Runs with PBE in SIESTA 5.4.2 are used to find the pressure at which MgGeO2 (P4mm) has a minimum direct gap of 1.970 eV, to within 0.020 eV. The geometries were taken from an earlier relaxation with rev-vdW-DF2. Calculations are available only at the following settings: 0, 1.5, 3 and 6 GPa.

Starting at 0 GPa, the result is 2.102 eV. With the first value too high at an end of the available range, all remaining settings lie on one side of it. Next comes 1.5 GPa, at which the result is 1.975 eV. This is within the tolerance, and the search ends after two runs.